# Finding a crystal with a given Debye temperature among crystals that contain tantalum

The task is to find, among 11 crystals that contain tantalum, one with a Debye temperature of 636.37 K to within 10.00 K. I run PBEsol in GPAW for one candidate after another. From earlier calculations I already have the volume per atom for every candidate:

\begin{tabular}{lrr}
\hline
candidate & structure & volume per atom (Å³) \\
\hline
TaNbB2 & Amm2 & 11.1 \\
YTaO4 & Cmmm & 13.1 \\
TaMoC2 & P4/mmm & 10.6 \\
TiTaSi2 & P-6m2 & 15.2 \\
TaMoC2 & P-6 & 11.3 \\
Ba2TaAlO6 & Fm-3m & 12.6 \\
TaNb2VN4 & Pmm2 & 10.1 \\
NaTaO3 & cubic perovskite & 12.3 \\
TaAsP & C2/m & 16.7 \\
TaMo2SiC4 & P3m1 & 12.3 \\
TaGe & rock salt & 17.6 \\
\hline
\end{tabular}

The choice follows what earlier results show for crystals that contain tantalum, namely that the Debye temperature tends to fall as the volume per atom rises.

1. The first candidate is TiTaSi2, with a Debye temperature of 393.44 K.
2. Since this falls short, the next candidate should have a smaller volume per atom. I choose TaMoC2 (P4/mmm), at 10.6 Å³, and get 639.36 K.

With this crystal the search is complete after two runs.